The goal is to find, among 10 crystals with the zinc-blende structure, one with a lattice parameter a of 6.57 Å ± 0.06 Å. Each candidate is calculated with AM05 in VASP.

For all candidates, the mean atomic mass is known in advance:

| candidate | mean atomic mass (u) |
|---|---|
| HgSe | 140 |
| NbN | 53 |
| CrSi | 40 |
| GePb | 140 |
| InGe | 94 |
| InN | 64 |
| GaP | 50 |
| CdTe | 120 |
| BSb | 66 |
| HgTe | 164 |

In earlier results for crystals with the zinc-blende structure, the lattice parameter a is mostly larger where the mean atomic mass is higher. The search relies on this within these crystals.

The search begins with BSb, whose lattice parameter a is 5.23 Å.

Too low. The next candidate, HgTe, has a higher mean atomic mass of 164 u and gives 6.54 Å.

The search therefore ends here, with this crystal as the one sought.